Which biaxial strain in the (0001) plane gives TiB2 (P6/mmm) the right c-axis Drude plasma energy

Here we're looking for the biaxial strain in the (0001) plane that gives TiB2 (P6/mmm) a c-axis Drude plasma energy of 3.548 eV, within 0.030 eV. The calculations are done with RPBE in VASP. We can only run it at -4.5, -3, -1.5 and 0 %, so those are the settings to pick from.

The first run, at 0 %, gives 3.364 eV.

Too low on the first try, and that was at the end of the range, so there is nothing further in that direction. We go to -3 %, which comes out at 3.769 eV.

From a straight line through the last two runs, the target should be around -1.4 %. We run at -1.5 %, the nearest available setting, and get 3.552 eV.

That lands inside the tolerance around the target of 3.548 eV, so we stop.

Here are all the runs from above, in the order we did them.

```
strain (%)  c-axis Drude plasma energy (eV)
0                                     3.364
-3                                    3.769
-1.5                                  3.552
```